### The density of states near the Fermi level of crystals that contain hafnium compared with a target value

Sought: a crystal among 10 crystals that contain hafnium whose density of states near the Fermi level is 0.52 states/eV per atom, within 0.01 states/eV per atom. The density of states near the Fermi level is obtained with PBEsol in Quantum ESPRESSO 7.5, for one candidate at a time. The crystal structures had been relaxed with LDA before these calculations. Below, the mean atomic mass, already known for every candidate, is listed.

| candidate | structure | mean atomic mass (u) |
|---|---|---|
| Hf3MoN2 | Imm2 | 109.91 |
| Hf5Nb3 | Pm | 146.40 |
| Zr2Hf2C3N | R3m | 73.68 |
| HfCrW2N2 | P4mm | 104.36 |
| HfTa3Si4 | Pmm2 | 104.21 |
| Hf5CN4 | R-3m | 96.05 |
| HfSi | Pnma | 103.29 |
| HfTi2N2O | I4mm | 53.04 |
| HfVW2N2 | P4mm | 104.19 |
| HfN | rock salt | 96.25 |

In the earlier results for crystals that contain hafnium, the density of states near the Fermi level was mostly higher for crystals whose mean atomic mass is higher. This trend guided the order in which candidates were examined.

For the first candidate, HfN, a value of 0.29 states/eV per atom is found.

Since the value is too low, a candidate with a higher mean atomic mass is chosen. Hf3MoN2 (109.91 u) gives 0.51 states/eV per atom.

The target 0.52 states/eV per atom is thereby met, so this crystal was taken as the one looked for.